This record asks which of 13 crystals that contain titanium has a density of states near the Fermi level of 0.523 states/eV per atom, to within 0.050 states/eV per atom. The density of states near the Fermi level is calculated for one candidate at a time with LDA (VWN) in FLEUR. Geometry relaxation was done separately with PBE, and the resulting structures were used as they stood. The table below gives the known mean atomic mass for every candidate.

| candidate | structure | mean atomic mass (u) |
|---|---|---|
| TiVSi2 | Cmmm | 38.7 |
| HfTi2N3 | P-3m1 | 52.7 |
| ZrTi2Mo2N5 | C2/m | 44.9 |
| TiCo2 | cubic Laves | 55.2 |
| Sr2TiNbO6 | P4/mmm | 41.2 |
| TiSi | Pnma | 38.0 |
| Ti2Cu3IrW2 | I4mm | 105.8 |
| Ti4NbN5 | C2/m | 35.4 |
| Ti2MnFe | P4/mmm | 51.6 |
| TiAl5 | C2/m | 30.5 |
| TiCu | P4/nmm | 55.7 |
| TiIr | CsCl type | 120.0 |
| Ti3Sn | Cmcm | 65.6 |

Earlier results for crystals that contain titanium show that those with a higher mean atomic mass mostly have a higher density of states near the Fermi level, and this guided the choice of candidates.

Starting with TiCu, the calculated density of states near the Fermi level is 0.621 states/eV per atom. Too high. Moving to a lower mean atomic mass, the search takes Ti2MnFe, at 51.6 u, which returns 0.833 states/eV per atom. Ti2MnFe did not follow the expected tendency and moved away from the target, so mean atomic mass is only a partial guide. Further candidates follow. To bring the value down, a candidate with a lower mean atomic mass is needed. TiAl5, whose mean atomic mass is 30.5 u, gives 0.532 states/eV per atom. The search ends with this crystal, whose result is within the tolerance.